Calculations with PBE in GPAW are carried out at several settings of biaxial strain in the (010) plane in order to determine where the in-plane stress of TiTaAl6 (Cmmm) reaches -4.74 GPa, within 0.90 GPa. Calculations are available only at the following settings: -3, -1.5, +1.5 and +3 %.

An initial calculation at +1.5 % yields 4.06 GPa.
With the value too high, the relation that more stretching needs more tensile stress determines the side on which to continue. The run at -3 % returns -10.30 GPa.
A straight line through the last two runs reaches the target at about -1.3 %. The nearest available setting is -1.5 %, which gives -4.76 GPa.
The result matches the target within the tolerance, and the workflow stops after three runs.

The following table records every run described above, in the order of execution.

| strain (%) | in-plane stress (GPa) |
|---|---|
| 1.5 | 4.06 |
| -3 | -10.30 |
| -1.5 | -4.76 |